# Screening films that contain antimony for a target ionisation energy

We search 10 films that contain antimony for an ionisation energy of 5.538 eV, within 0.040 eV, running r2SCAN in VASP 6.6.1 on a single candidate at each step.

The following table lists the mean nearest-neighbour distance for each candidate, taken from earlier calculations.

| candidate | crystal structure | film | mean nearest-neighbour distance (Å) |
|---|---|---|---|
| CdSb2(100) | Pna2_1 | 22.7 Å | 2.8085 |
| Al3Sb2As(010) | Imm2 | 6.4 Å | 2.5424 |
| AlIn2Sb3(100) | I-4m2 | 9.2 Å | 2.7514 |
| PtSbAs(001) | P2_13 | 12.4 Å | 2.5247 |
| In5Sb2As3(100) | I-4m2 | 8.9 Å | 2.6888 |
| Al2SbP(110) | – | 9 Å, P at the surface | 2.4461 |
| Na3Sb(0001) | P6_3/mmc | 9.5 Å | 3.0821 |
| Al2InSb3(100) | I-4m2 | 11.1 Å | 2.6962 |
| Al3BiSbAs(11-20) | P3m1 | 6.4 Å | 2.5717 |
| AlInSbP(11-20) | P3m1 | 4.2 Å | 2.4281 |

Earlier results for films that contain antimony show that those with a larger mean nearest-neighbour distance mostly have a lower ionisation energy. This guides the choice of the next candidate.

1. For the first candidate, PtSbAs(001), the calculation yields an ionisation energy of 4.962 eV.
2. Too low, so we turn to AlInSbP(11-20), whose mean nearest-neighbour distance of 2.4281 Å is smaller. It gives 5.619 eV.
3. A linear estimate from the last two results points to a mean nearest-neighbour distance near 2.4400 Å. The closest remaining candidate is Al2SbP(110), at 2.4461 Å, and it yields 5.262 eV.

Based on the completed runs and the rule that guides the search, the wanted crystal should show mean nearest-neighbour distance between 2.4281 Å and 2.4461 Å. None of the untried candidates lies in that window, so the search closes here. The nearest value belongs to AlInSbP(11-20), which gives 5.619 eV.